Search over shear strain between [100] and [010] for a chosen band gap of GaAlSb2 (Pmc2_1)

The target was a band gap of 0.233 eV for GaAlSb2 (Pmc2_1), within 0.009 eV, reached by varying the shear strain between [100] and [010]. The calculations used PBE in Quantum ESPRESSO. Runs were possible only at 0, +1.8, +3.6 and +5.4 %.

The search started at 0 %, which gave 0.347 eV. Since the opening run sat at the edge of the available settings and came out too high, only one direction was left to search. +3.6 % followed and returned 0.239 eV. That met the target of 0.233 eV within the tolerance, which closed the search.